The aim was to identify the biaxial strain in the (010) plane at which CdHg3O4 (Pm) has a strain normal to the plane of 1.085 %, within 0.200 %. To this end, HSE06+D3(BJ) calculations were carried out with the unnamed plane-wave code. The available settings are restricted to -2, -1, +1 and +2 %.

At +1 %, a value of −1.165 % was obtained.

The value obtained so far was too low. Since a crystal that is stretched in a plane usually gets thinner across it, the search moved to −2 %, which gave 2.335 %.

A straight line through the last two runs reaches the target at about −0.9 %. The nearest available setting, −1 %, gave 1.159 %.

The deviation from the target of 1.085 % is smaller than the tolerance, and the search was stopped at this point.